The task: find the thickness of a film with (010) faces at which ZrHfN (Cmmm) has a surface energy of 2.127 J/m², to within 0.002 J/m². Each run is a PBE calculation in CP2K. Only the settings 3.8, 7.7, 11.5 and 15.4 Å are available for runs.

At 7.7 Å, the first result is 2.110 J/m². We are too low, and a single run says nothing about the direction. So we also run at 15.4 Å, which gives 2.132 J/m². Now the target is enclosed by the runs at 7.7 Å and 15.4 Å. Between them we pick 11.5 Å, which gives 2.127 J/m². That is close enough to the target of 2.127 J/m², and we are done after three runs.